**Setting the shear strain between [001] and [110] to obtain a given minimum direct gap for LiBr (rock salt)**

Calculations with G0W0@PBE in VASP locate the shear strain between [001] and [110] at which the minimum direct gap of LiBr (rock salt) comes to 6.941 eV, accepting a deviation of 0.010 eV. All crystal structures are relaxed beforehand with PBE. We compute this quantity only at 0, +1.8, +3.6 and +5.4 %.

We start at +1.8 % and obtain 7.071 eV. Being too high, this result needs a second run to indicate the direction. At 0 %, we obtain 7.131 eV. Drawing a straight line through the two latest results places the target at about +5.7 %. At the nearest setting, +5.4 %, we find 6.938 eV. The result meets the tolerance, and no further runs are needed.